This search looks for the share of Ba replaced by Sr that brings the lattice parameter a of Ba (bcc) to 4.67 Å within 0.01 Å. All runs use PBEsol in the unnamed plane-wave code. Runs are possible at 0, 25, 50, 75 and 100 % only, so the answer has to be one of these settings.

The search begins at 75 %, with a result of 4.73 Å.

This is too high, and one run does not show which way to go, so a second run is made at 100 %. It gives 4.67 Å.

That result lies close enough to 4.67 Å, so no further run is needed.